Runs with PBE+D3(BJ) in VASP 6.6.1 are used to find the strain along [010] under uniaxial stress at which NbW3SeS7 (Pm) reaches a transverse strain of −0.114 %. A deviation of up to 0.020 % is accepted. Runs are possible only at -1.5, -0.75, +0.75 and +1.5 %.

At −0.75 %, the first run yields 0.123 %. So far the result is too high. Since a crystal that is stretched in one direction usually shrinks across it, the next run uses +0.75 %. The result is −0.123 %. This falls within the tolerance of the target value, −0.114 %. The search ends after two runs.